The aim is to identify, from 10 crystals that contain indium, a crystal whose maximum zone-centre phonon frequency without LO shift equals 698 cm⁻¹ with a tolerance of 20 cm⁻¹. Candidates are calculated one after another with HSE06 in the unnamed plane-wave code.

Previously computed values of the bulk modulus are collected for all candidates in the following table.

```json
[
  {"candidate": "InAuSn", "structure": "half-Heusler", "bulk modulus (GPa)": 69.27},
  {"candidate": "InCu2Au", "structure": "P4/mmm", "bulk modulus (GPa)": 114.63},
  {"candidate": "YInCO", "structure": "P6_3mc", "bulk modulus (GPa)": 138.38},
  {"candidate": "Al5InAs6", "structure": "C222", "bulk modulus (GPa)": 72.57},
  {"candidate": "Ta3In", "structure": "P4/mmm", "bulk modulus (GPa)": 171.17},
  {"candidate": "InNi3", "structure": "I4/mmm", "bulk modulus (GPa)": 165.98},
  {"candidate": "InNiSn", "structure": "half-Heusler", "bulk modulus (GPa)": 93.65},
  {"candidate": "InCuSn", "structure": "half-Heusler", "bulk modulus (GPa)": 64.28},
  {"candidate": "In2Rh", "structure": "antifluorite", "bulk modulus (GPa)": 105.38},
  {"candidate": "In3BN4", "structure": "P-43m", "bulk modulus (GPa)": 182.71}
]
```

Previous results for crystals that contain indium reveal a positive correlation: those with a higher bulk modulus mostly exhibit a higher maximum zone-centre phonon frequency without LO shift. This informs the order of evaluation.

InNi3 is calculated first and gives 255 cm⁻¹. Since the result lies below the target, the next candidate should have a higher bulk modulus. The choice is In3BN4 (182.71 GPa), giving 704 cm⁻¹. The result agrees with 698 cm⁻¹ within the tolerance, so this crystal is the one sought.